### Finding the pressure that gives ZnPb2Te3 (I4/mmm) a chosen density

The aim here is a density of 7.83 g/cm³ for ZnPb2Te3 (I4/mmm), to within 0.03 g/cm³, by adjusting the pressure. Each trial is a calculation with r2SCAN in VASP 6.6.1. The calculations can only be carried out at a fixed set of settings, namely 0, 0.5, 1 and 2 GPa.

A first calculation at 0 GPa yields 7.53 g/cm³. It is known that pressure raises the density. Because the result obtained so far is too low, the next run uses 1 GPa, and it yields 7.72 g/cm³.

Drawing a straight line through the two most recent results points to about 1.58 GPa. We take the closest setting, 2 GPa, and get 7.89 g/cm³. Two adjacent settings, 1 GPa and 2 GPa, produce results on opposite sides of 7.83 g/cm³, but both are too far from it to count. The search therefore finds no suitable setting. The closest result belongs to 2 GPa, at 7.89 g/cm³, and linear interpolation between the two puts the target near 1.65 GPa.